We want the pressure that brings the mean nearest-neighbour distance of Si5Ge2C3 (Imm2) to 2.0368 Å, to within 0.0020 Å. Calculations with PBE in CP2K are used to find it. The workflow can run calculations only at 0, 1.5, 3 and 6 GPa.

Our first setting is 0 GPa. The result is 2.0445 Å. So far the result is too high, and pressure usually brings the atoms closer together. The search therefore moves to 1.5 GPa, on the side that corrects this, and obtains 2.0364 Å. This meets the target within the tolerance, and the search is complete after two runs. If one interpolates between the runs, 2.0368 Å itself falls at about 1.43 GPa.